A crystal with a density of states near the Fermi level of 0.575 states/eV per atom within 0.030 states/eV per atom is sought among 16 crystals that contain tantalum. The calculations, performed one candidate at a time, employ PBEsol in VASP. Earlier calculations provide the volume per atom for every candidate, as summarised in the following table.

\begin{tabular}{lr}
\hline
candidate & volume per atom (Å³) \\
\hline
HfTiTa2N4 (P2/m) & 10.4 \\
Ta2Nb2CN3 (C2/m) & 10.5 \\
TiTa (P3m1) & 17.4 \\
SrCaTaRuO6 (F-43m) & 12.3 \\
TaNbS5 (I4mm) & 33.6 \\
TaAlCoRu (P4mm) & 13.6 \\
TaCo3Ru3W (P4mm) & 12.8 \\
TiTaMo2 (Cmm2) & 16.0 \\
TaCrN2 (P4/mmm) & 9.7 \\
TaNb2C3 (R32) & 11.3 \\
Ta3Te2Se (P-6m2) & 19.1 \\
Ta2NbPN2 (Pm) & 13.1 \\
Ta4VC5 (R-3m) & 10.6 \\
TaW (P2\_1/m) & 16.5 \\
Ta2WC3 (P-3m1) & 10.7 \\
Ta2WMo (Immm) & 16.4 \\
\hline
\end{tabular}

For crystals that contain tantalum, prior data suggest that the volume per atom and the density of states near the Fermi level rise together: a larger volume per atom mostly coincides with a higher density of states near the Fermi level. This relation is used to guide the search. Calculation of the density of states near the Fermi level of Ta2WMo, the first candidate, gives 0.695 states/eV per atom. The value lies above the target. The next candidate, TaAlCoRu, has a smaller volume per atom of 13.6 Å³ and gives 0.571 states/eV per atom. Accordingly, this is the crystal in question, and the search ends here.